### Selecting among films that contain lanthanum by electron affinity

Which of 11 films that contain lanthanum has an electron affinity of 2.97 eV, within 0.07 eV? We answer this by calculating the electron affinity of one candidate after another with PBE in CP2K. For each candidate, the mean nearest-neighbour distance from earlier calculations is given below.

| candidate | crystal structure | film | mean nearest-neighbour distance (Å) |
|---|---|---|---|
| NaLaO2(001) | I4_1/amd | 11.4 Å | 2.40 |
| LaAgO2(11-20) | R-3m | 7.7 Å | 2.12 |
| LaLu2AlO6(11-20) | – | 8 Å, Al at the surface | 1.96 |
| LaTaO4(100) | I-4m2 | 10.0 Å | 2.01 |
| LaCl3(0001) | P6_3/m | 6.6 Å | 2.81 |
| LaTi2TaO8(100) | I-4m2 | 10.6 Å | 1.87 |
| La2O3(0001) | P-3m1 | 6.0 Å | 2.44 |
| LaLu2ScO6(11-20) | – | 8 Å, Sc at the surface | 2.10 |
| LaLuO3(11-20) | – | 8 Å, La at the surface | 2.19 |
| LaLu2YO6(11-20) | – | 8 Å, Y at the surface | 2.17 |
| LaCuO2(11-20) | R-3m | 3.9 Å | 1.92 |

Among films that contain lanthanum, a larger mean nearest-neighbour distance mostly goes with a smaller electron affinity, according to earlier results. The search uses this trend. The calculation begins with LaCl3(0001) and yields 2.83 eV. Being below the target, the result calls for a smaller mean nearest-neighbour distance. The next candidate, La2O3(0001) at 2.44 Å, gives 1.82 eV. Against the rule of thumb, La2O3(0001) leads away from the target, indicating that the mean nearest-neighbour distance alone does not decide the result. We continue the search. To raise the result, we select LaLu2ScO6(11-20), with a smaller mean nearest-neighbour distance of 2.10 Å. Its value is 2.20 eV. This is below the target, so a crystal with a smaller mean nearest-neighbour distance is next: LaTi2TaO8(100), with 1.87 Å. It gives 3.94 eV. The linear estimate from the last two results places the target near a mean nearest-neighbour distance of 2.00 Å. The closest remaining candidate is LaTaO4(100), at 2.01 Å, which yields 3.00 eV. The search is thus complete after five runs, with this crystal as the result.